At which biaxial strain in the (001) plane does the volume per atom of MoGe2 (I4/mmm) reach 15.174 Å³, within 0.020 Å³? r2SCAN calculations in GPAW 26.7.0 answer this. The accessible settings are limited to -1, -0.5, 0, +0.5 and +1 %.

The first run, at 0 %, gives 15.009 Å³. So far the result is too low. Because stretching a crystal usually gives it more volume, the search moves to +0.5 %. The result there is 15.126 Å³. Still short of the target after a step in the right direction. Going on to +1 % gives 15.244 Å³. The settings +0.5 % and +1 % are neighbours, and the target of 15.174 Å³ falls between their results. Neither is within tolerance. The best available is +0.5 %, with 15.126 Å³. Interpolation between the two suggests about +0.70 %.